**Screening crystals of three elements for a set band gap**

Which of 15 crystals of three elements has a band gap of 2.541 eV, within 0.200 eV? We calculate the band gap of one candidate at a time with HSE06 in VASP. All calculations start from crystal structures that r2SCAN has already relaxed. The mean atomic mass of every candidate is already known, as the table below lists.

```
candidate     structure  mean atomic mass (u)
CuGeP2            I-42d                 49.53
CrSbO4             Cmcm                 39.63
ZnSnSb2           I-42d                106.90
SrSnO3           I4/mcm                 50.87
Ca4ClF7              Pm                 27.40
MgPb3S4            R-3m                 96.77
KBiTe2             R-3m                125.82
PbTiO3             I4/m                 60.61
Zn3Se2S            P3m1                 64.36
ZnSnAs2           P-4m2                 83.48
HfTi7O16             P1                 32.06
NaLi3H4           Pm-3m                  5.98
In2NiO4          I4/mmm                 50.33
GaIn3P4            Pmm2                 67.26
YPtBi      half-Heusler                164.32
```

Earlier results for crystals of three elements show that those with a higher mean atomic mass mostly have a smaller band gap. This trend guides the choice of candidates.

We begin with GaIn3P4, which gives 1.571 eV. The result falls short. The next candidate, In2NiO4, has a lower mean atomic mass of 50.33 u and yields 0.000 eV. In2NiO4 goes the wrong way, which shows that the mean atomic mass alone does not decide the outcome. We carry on. Since the value lies below the target, we choose NaLi3H4 for its lower mean atomic mass, 5.98 u. Its result is 4.508 eV. A straight line through the last two results puts the target at a mean atomic mass of about 25.33 u. Of the remaining candidates, Ca4ClF7 comes nearest with 27.40 u, and it gives 7.509 eV. Here the rule of thumb fails: Ca4ClF7 lands further from the target, and the mean atomic mass proves only a rough guide. The search continues. To bring the value down, we try CuGeP2, with a mean atomic mass of 49.53 u, which is higher. It returns 0.000 eV. On a straight line, the target sits at a mean atomic mass around 42.04 u. We pick CrSbO4, whose mean atomic mass of 39.63 u comes closest, and obtain 2.650 eV. That matches the target of 2.541 eV, and the search ends after six runs.